The question was at which pressure the mean nearest-neighbour distance of Co2NiSi6 (P-3m1) comes to 2.2661 Å, within 0.0010 Å. I answered it by calculations with PBEsol in Quantum ESPRESSO 7.5. As it stands, we can compute results at 0, 2, 4, 6 and 8 GPa and at no other settings.

I began at 0 GPa, which gave 2.2844 Å.

It is known that pressure usually brings the atoms closer together. As the value was too high, the next run used 4 GPa, and the result was 2.2696 Å.

The direction was right, though the step was too small. A run further on, at 6 GPa, gave 2.2627 Å.

The target of 2.2661 Å falls between the results for the neighbouring settings 4 GPa and 6 GPa. Since neither result is within the tolerance, no setting qualifies. The best available is 6 GPa, with 2.2627 Å, and a linear estimate between the two results gives about 5.0 GPa.